The question is which of 8 crystals that contain tellurium has a formation energy of -0.3035 eV/atom, within 0.0200 eV/atom. The formation energy is calculated one candidate at a time with PET-OMAD-S+D3(BJ) in UPET.

Earlier calculations provide one volume per atom per candidate. The table lists these values.

| candidate | volume per atom (Å³) |
|---|---|
| Bi2Te3 (R-3m) | 31.547 |
| NaPTeSe (P3m1) | 29.412 |
| GaCuTeS (R3m) | 21.348 |
| In4GeP2Te (I-42m) | 27.661 |
| Hg5Te3Se2 (I-4m2) | 31.120 |
| WMoTeSe2S (Pm) | 19.377 |
| Mg3Te2S (P3m1) | 28.310 |
| BiSb5Te6Se3 (Cm) | 28.327 |

Earlier results for crystals that contain tellurium show that those with a larger volume per atom mostly have a higher formation energy. This trend guides the choice of candidates.

The search begins with NaPTeSe, which gives a formation energy of -0.0050 eV/atom.

Too high, so we move to a smaller volume per atom. The candidate is In4GeP2Te, at 27.661 Å³. The calculation yields -0.0727 eV/atom.

A straight line through the last two results puts the target at a volume per atom of about 21.692 Å³. Of the crystals left, GaCuTeS comes nearest with 21.348 Å³, and it gives -0.3333 eV/atom.

After three runs, the screening stops without a suitable crystal. The wanted volume per atom should lie between 21.348 Å³ and 27.661 Å³, given the results and the rule that guided the search. No candidate left to try falls inside this window. The nearest value came from GaCuTeS, with -0.3333 eV/atom.